The task: find among 15 sheets that contain selenium one whose electron affinity is 5.4 eV, within 0.1 eV. I worked through the candidates one at a time with PBEsol+D3(BJ) in GPAW 26.7.0. Before these calculations, I had relaxed the crystal structures with PBE+D3(BJ).

The table below lists the band gap for every candidate, taken from earlier calculations.

```
candidate,form,band gap (eV)
Bi2Sb4Te3Se6,single layer,0.84
Bi2Sb4Te6Se3,single layer,0.79
Ga3Te2Se,2 layers,1.24
Sb2Te2Se,3 layers,0.22
GeAsSe,2 layers,1.59
GaInSe2,4 layers,0.60
BiSbSe3,single layer,0.70
Bi2TeSe2,2 layers,0.69
GeSnSe4,single layer,0.21
GaSe,4 layers,1.05
GaIn3Se3S,single layer,1.60
SnSeS,single layer,0.91
SnSe2,5 layers,0.46
InSe,"turned 180°, Se over a hollow",0.94
Bi2Se2S,"parallel, Se over Bi",0.62
```

Earlier results for sheets that contain selenium show that those with a larger band gap mostly have a smaller electron affinity, and I used this to guide my choice.

I began with Bi2Se2S and got 4.9 eV.

Falling short of the target, I turned to a crystal with a smaller band gap, GeSnSe4 at 0.21 eV. It gives 5.4 eV.

This crystal fits the target of 5.4 eV, and I stopped there after two runs.